Finding the pressure that gives Ge6Te3Se2S (C2/m) a chosen volume per atom

In this search, the setting that changes is the pressure, and the goal is a volume per atom of 23.618 Å³ for Ge6Te3Se2S (C2/m), within 0.100 Å³. All runs use PBE in GPAW. It helps to keep in mind that the calculations cover just 0, 1.5, 3 and 6 GPa, and nothing beyond these settings.

A first calculation at 0 GPa yields 24.239 Å³. It is known that pressure lowers the volume per atom. Because the result obtained so far is too high, the next run uses 3 GPa, and it yields 23.069 Å³.

If the result changed in a straight line, the target would lie at about 1.6 GPa. The run at 1.5 GPa, the nearest available setting, gives 23.617 Å³. This is close enough to the target of 23.618 Å³, so the search stops after three runs.